Which share of Se replaced by S gives PbSe (single layer) a mean nearest-neighbour distance of 2.7890 Å, within 0.0070 Å? To find out, we calculate the mean nearest-neighbour distance with r2SCAN in GPAW 26.7.0 at several settings. The choice is restricted to 0, 37.5, 50, 87.5 and 100 %, since these are the only settings at which a run can be made.

The search opens with a run at 100 %, which gives 2.6556 Å. Starting at an end of the range gave a value that was too low. That leaves a single direction to search in, and the next choice is 87.5 %. It yields 2.6713 Å. Right direction, not far enough. At 50 %, one step further, the result is 2.7189 Å. The result has moved towards the target without reaching it, so we go further, to 37.5 %, and find 2.7357 Å. We moved in the right direction, but too little. The next run, further on at 0 %, gives 2.7860 Å. That is close enough to the target of 2.7890 Å, so we stop.

For reference, every run from the steps above is collected in the following table, in the order in which it was made.

```
share replaced (%)  mean nearest-neighbour distance (Å)
100                                              2.6556
87.5                                             2.6713
50                                               2.7189
37.5                                             2.7357
0                                                2.7860
```